The question is at which pressure the density of Si3GeC2 (P3m1) reaches 3.91 g/cm³, within 0.01 g/cm³. I answered it with PET-OMAD-S calculations in UPET. The settings available are 0, 2, 4 and 8 GPa. No other values can be run.

A first calculation at 0 GPa comes out at 3.86 g/cm³. At this point the result is too low. The physics helps here: pressure raises the density. So 4 GPa is the sensible next step, and it returns 3.96 g/cm³. A straight line through the last two runs reaches the target at about 2.0 GPa. The nearest available setting is 2 GPa, which gives 3.91 g/cm³. That is within the tolerance, so the search stops here.